The task is to find, among 12 crystals that contain scandium, a crystal with a band gap of 0.619 eV, within 0.090 eV. Each candidate is calculated in turn with r2SCAN in the unnamed code.

The table below lists the volume per atom for every candidate, taken from earlier calculations.

\begin{tabular}{lrr}
\hline
candidate & structure & volume per atom (Å³) \\
\hline
LiY6Sc & P-6m2 & 30.67 \\
ScInN2 & P-6m2 & 14.07 \\
ScIrSb & P-62m & 18.96 \\
ScAl2InCd2O8 & Pm & 12.02 \\
Sc3AgN & Pm-3m & 17.27 \\
Sc2AlRu & P4/mmm & 17.65 \\
LuYSc8Ga2N12 & C2/m & 11.60 \\
ScInN2 & Fd-3m & 12.01 \\
SrSc2ZrO6 & R32 & 12.67 \\
YSc8Ga2InN12 & C2/m & 11.51 \\
Y2ScInN4 & Cm & 13.38 \\
Sc3CoCu2 & P-3m1 & 16.23 \\
\hline
\end{tabular}

Among crystals that contain scandium, a larger volume per atom has mostly gone with a smaller band gap in earlier results, which helps us decide what to try.

The first candidate is SrSc2ZrO6, with a band gap of 3.688 eV. Too high. We move to LiY6Sc, whose volume per atom is larger at 30.67 Å³, and get 0.000 eV. That is too low, so the next candidate should have a smaller volume per atom: Sc2AlRu, with 17.65 Å³. It gives 0.000 eV. The value falls short, so we look for a smaller volume per atom. ScInN2 (P-6m2) has 14.07 Å³ and gives 0.628 eV. With this result within the tolerance, we have found our crystal after four runs in total.